Our question: at what thickness of a film with (110) faces does the band gap of AlP (zinc blende) reach 2.215 eV, within 0.050 eV? We answer it with PBEsol calculations in VASP. The answer must come from the settings we can actually run. Those are 3.9, 7.7, 11.6 and 15.5 Å, and only those.

Run one, at 11.6 Å, gives 1.133 eV. The result lies below the target. One run gives no direction, so we test 7.7 Å. That gives 1.295 eV. The last step went the right way, but not far enough. So we go further, to 3.9 Å. It gives 2.194 eV. This is close enough to the target of 2.215 eV. We stop here.